Among 10 crystals that contain barium, the search looks for a density of states near the Fermi level of 0.561 states/eV per atom, allowing 0.010 states/eV per atom. Each candidate is calculated separately with PBEsol in VASP. Each candidate has a volume per atom from earlier calculations. These are listed below.

| candidate | structure | volume per atom (Å³) |
|---|---|---|
| Ba6NaLiN2 | P-6m2 | 40.40 |
| BaCaNb2O6 | Amm2 | 13.10 |
| Ba2VCrO6 | P4/mmm | 11.95 |
| Ba2VSbO6 | Fm-3m | 13.21 |
| Ba2CeMoSe6 | P4/mmm | 28.89 |
| BaMn2SnO6 | P4/mmm | 11.31 |
| BaTaPO2 | P4/mmm | 16.89 |
| Ba2PdWO6 | Fm-3m | 13.75 |
| BaIn2AgIr | I4mm | 24.42 |
| BaNa6Sb | R-3m | 36.20 |

The choice of the next candidate follows a trend from earlier results for crystals that contain barium: where the volume per atom is larger, the density of states near the Fermi level is mostly higher as well.

The search starts with Ba6NaLiN2, which gives 0.770 states/eV per atom. The value is too high. The candidate Ba2CeMoSe6 has a smaller volume per atom, 28.89 Å³, and its result is 0.524 states/eV per atom. The value is too low. The candidate BaNa6Sb has a larger volume per atom, 36.20 Å³, and its result is 0.566 states/eV per atom. The target is met by BaNa6Sb, at 0.566 states/eV per atom, after three runs.